### Finding the share of Al replaced by Ga that gives Al2O3 (R-3c) its target Debye temperature

We want the share of Al replaced by Ga at which the Debye temperature of Al2O3 (R-3c) comes to 812 K, give or take 20 K. Calculations with r2SCAN in VASP should tell us. Keep in mind that the calculations can only be done at 0, 25, 50, 75 and 100 %.

We start at 100 % and get 622 K. The starting run used an end-of-range setting, and the result undershot. Only one side is left to try, so 75 % comes next, with a result of 705 K.

The straight line through the two most recent runs hits the target around 43 %. At 50 %, the nearest available setting, we get 799 K. Done. At 50 % the result is 799 K, close enough to 812 K, and it took three runs.